The lattice parameter a of ScAlIn2N4 (Pm) as a function of share of N replaced by O

The aim is to find the share of N replaced by O that brings the lattice parameter a of ScAlIn2N4 (Pm) to 5.86 Å, within 0.01 Å. Each run is a PBEsol calculation in VASP 6.6.1. For reference, the available settings are 0, 6.25, 12.5 and 25 %, and no others.

We begin at 25 %, which gives 5.95 Å. A value above the target at the outermost setting leaves settings on one side only. The next, 6.25 %, yields 5.89 Å. The target is still ahead in the same direction. A run at 0 % gives 5.86 Å. The value is now close enough to 5.86 Å, and the search ends after three runs.